The band gap of crystals of four elements: picking a crystal that meets a target

The task: among 9 crystals of four elements, find one with a band gap of 0.84 eV, give or take 0.04 eV. Each candidate is calculated separately with HSE06, using VASP. The structures used here were relaxed beforehand with PBE+D3(BJ).

For every candidate the mean atomic mass is already known. Here it is:

```
candidate   structure  mean atomic mass (u)
Ge3SnSeS7        P3m1                    53
Ti2Sn2SeS7       P3m1                    53
W3MoTe3Se5         Pm                   119
SiSnSe2S2        P2/m                    61
InBi2SbSe6        R3m                   113
BiSbTe2Se          Cm                   133
NaNbSb2O6        P4mm                    46
GaInTeSe           Pm                    98
ZrPt2Te5Se       P3m1                   133
```

This trend holds for crystals of four elements in earlier results: a higher mean atomic mass mostly comes with a smaller band gap. It helps us decide which candidate to try.

We start with BiSbTe2Se, which gives 0.23 eV.

Since the result is too low, GaInTeSe comes next. Its mean atomic mass of 98 u is lower. The calculation gives 0.70 eV.

Being below the target, the result points to a lower mean atomic mass. For SiSnSe2S2 (mean atomic mass 61 u), the calculation gave 1.25 eV.

At this point the exercise has a clear outcome. Following the rule, the wanted crystal should have a mean atomic mass from 61 u to 98 u, but no untried candidate lies in that interval. Of the crystals we did compute, GaInTeSe came nearest, with 0.70 eV. In all, the search took three runs.